Here 8 films that contain silicon are searched for a minimum direct gap of 1.7 eV, within 0.1 eV. r2SCAN+D3(BJ)-ATM runs in the unnamed code take them one after another. Below, the mean nearest-neighbour distance of each candidate, taken from earlier calculations.

| candidate | crystal structure | film | mean nearest-neighbour distance (Å) |
|---|---|---|---|
| Zr5Si5S4O16(001) | – | 13 Å, S at the surface | 1.79 |
| Al2SiGeO7(010) | Cm | 11.8 Å | 1.70 |
| Si2GeSnC2(11-20) | P3m1 | 5.3 Å | 1.96 |
| Zr5Si5Se4O16(001) | – | 13 Å, Se at the surface | 1.81 |
| SiGeN2O(001) | P2_1 | 19.2 Å | 1.69 |
| ThSiO4(110) | I4_1/amd | 5.0 Å | 1.75 |
| SiGeO4(010) | P2_1/c | 6.6 Å | 1.75 |
| ZrSiO4(001) | – | 13 Å, O at the surface | 1.73 |

Earlier results for films that contain silicon show that a larger mean nearest-neighbour distance mostly goes with a smaller minimum direct gap. This guides the choice. To begin, ZrSiO4(001) was calculated. It gives 4.7 eV. Above target, so Si2GeSnC2(11-20) is chosen for its larger mean nearest-neighbour distance of 1.96 Å. It yields 0.2 eV. The last result is below the target, so the search moves to a smaller mean nearest-neighbour distance. Zr5Si5Se4O16(001), with 1.81 Å, gives 1.0 eV. Too low. A crystal with a smaller mean nearest-neighbour distance comes next: Zr5Si5S4O16(001), at 1.79 Å. It gives 2.0 eV. No match was found. Given the rule that guided the search and the values found so far, the mean nearest-neighbour distance of the wanted crystal should fall between 1.79 Å and 1.81 Å. Every untried candidate lies outside that range. The nearest value came from Zr5Si5S4O16(001), at 2.0 eV.